Search for a given minimum optical phonon frequency in crystals of space group P3m1

The search covers 9 crystals of space group P3m1 for a minimum optical phonon frequency of 105.55 cm⁻¹, within 4.00 cm⁻¹. Each candidate is run separately with PET-OMat-S in UPET. Earlier calculations give the bulk modulus of each candidate:

| candidate | bulk modulus (GPa) |
|---|---|
| Zn6TeS5 | 59 |
| V2CoNi2Si4 | 156 |
| Mg2Hg2SeS3 | 50 |
| Ge5Pb3 | 40 |
| AlGa5As2P4 | 63 |
| Cd3HgTe2Se2 | 38 |
| Co2RhRu | 216 |
| MgHg5Te3Se3 | 36 |
| InAuSb2 | 43 |

Among crystals of space group P3m1, those whose bulk modulus is higher have mostly shown a higher minimum optical phonon frequency in earlier results. The search uses this as a guide.

Starting with InAuSb2, the calculated minimum optical phonon frequency is 41.15 cm⁻¹. To go up, the next choice is V2CoNi2Si4, whose bulk modulus of 156 GPa is higher. It gives 106.18 cm⁻¹. That matches the target of 105.55 cm⁻¹, so this is the crystal sought, found after two runs.